**Biaxial strain in the (0001) plane as a means to set the volume per atom of TiPt2Se6 (P-3m1)**

The aim here is to find the biaxial strain in the (0001) plane that gives TiPt2Se6 (P-3m1) a volume per atom of 20.27 Å³, within 0.04 Å³. All runs use PBE+D3(BJ), in VASP. The calculations cover only the settings -2.4, -1.2, 0, +1.2 and +2.4 %.

A first run is made at +1.2 %. The result is 20.72 Å³. The next run uses 0 % and gives 20.49 Å³. This choice follows from the last result, which was too high, and from the fact that stretching a crystal usually gives it more volume. A linear estimate from the last two runs puts the target near -1.1 %. The closest available setting is -1.2 %, which gives 20.27 Å³. That is within the tolerance, so no further run is needed.